Finding the strain along [11-20] under uniaxial stress that gives WS2 (P6_3/mmc) a chosen density

Problem: find the strain along [11-20] under uniaxial stress for which the calculated density of WS2 (P6_3/mmc) lies within 0.01 g/cm³ of 7.94 g/cm³. Method: PBE+D3(BJ), in GPAW. Only the following settings are available for runs: -1, 0, +1 and +2 %.

The first run, at 0 %, gives 7.89 g/cm³.

The value so far is too low. Since stretching a crystal usually lowers its density, the next setting should be -1 %. The run at -1 % gives 7.94 g/cm³.

We have reached the target of 7.94 g/cm³ within the tolerance, which ends the search.